We look for the share of Al replaced by Ga that brings the band gap of AlAgSe2 (P-4m2) to 0.32 eV, allowing a deviation of 0.05 eV. Each run uses rSCAN in VASP 6.6.1. These calculations use structures that had already been relaxed with r2SCAN. We are restricted to runs at 0, 33.3, 66.7 and 100 %.

The first run, at 33.3 %, gives 0.90 eV. The value lies above the target, but from one run we cannot tell which way to move. A run at 66.7 % gives 0.59 eV.

From a straight line through the two latest points, the target should be near 96 %. At 100 %, the nearest possible setting, we get 0.31 eV. That result is close enough to 0.32 eV, and the search stops after three runs.